## Finding the biaxial strain in the (001) plane that gives GaIn3O6 (Cm) the wanted density

The aim is to find the biaxial strain in the (001) plane at which GaIn3O6 (Cm) reaches a density of 6.30 g/cm³, to within 0.01 g/cm³. We use PBE calculations, run in VASP. The settings we can compute are limited to 0, +0.8, +1.6 and +2.4 %.

The starting point is 0 %, with a result of 6.38 g/cm³. So far the result is too high. We know that stretching a crystal usually lowers its density, and that points the search toward +0.8 %. The run with +0.8 % gave 6.30 g/cm³. That is within the tolerance, so the search stops here.